Finding the strain along [001] under uniaxial stress that gives ZrO2 (I4_1/amd) its wanted volume per atom

We ask at which strain along [001] under uniaxial stress the volume per atom of ZrO2 (I4_1/amd) reaches 14.52 Å³, within 0.01 Å³, and answer this with calculations using r2SCAN in VASP. Only the settings -1.5, 0, +1.5 and +3 % enter the calculations, so the answer must come from among them.

At 0 %, the first calculation yields 14.37 Å³. The search now has a value that is too low. Because stretching a crystal usually gives it more volume, it turns to +1.5 %, and this run produces 14.44 Å³. The two most recent runs define a straight line that meets the target at about +3.2 %. The run at +3 %, the nearest available setting, gives 14.52 Å³. This is within the tolerance of the target value, so the search ends.